The task is to find, among 13 crystals of space group P-43m that contain oxygen, one whose band gap is 1.14 eV within 0.20 eV. Candidates are calculated one by one with r2SCAN, using VASP.

For every candidate the volume per atom is already known from earlier calculations. The table below collects these values.

```
candidate  volume per atom (Å³)
Zr3HfO8                    11.1
Mg3ZnO4                    11.8
Ag4SO                      21.5
Zr3SiO8                    10.6
Ca3ZnO4                    16.1
ZrHf3O8                    10.9
Hf3SiO8                    10.3
Li4SO                      17.1
MgZn3O4                    11.8
La3ZnO4                    22.5
CrReO4                     14.0
Hf3TiO8                    10.6
LaZn3O4                    14.4
```

For crystals of space group P-43m that contain oxygen, earlier results link a larger volume per atom to a smaller band gap in most cases. The choice of the next candidate follows this rule. A first calculation, for Zr3SiO8, yields a band gap of 4.39 eV. With the last value too high, Li4SO is taken next, as its volume per atom (17.1 Å³) is larger. The calculation yields 3.26 eV. Being too high, the value points to a larger volume per atom. Accordingly, Ag4SO (21.5 Å³) is calculated next, giving 1.07 eV. With this result inside the tolerance, the search among the crystals stops here.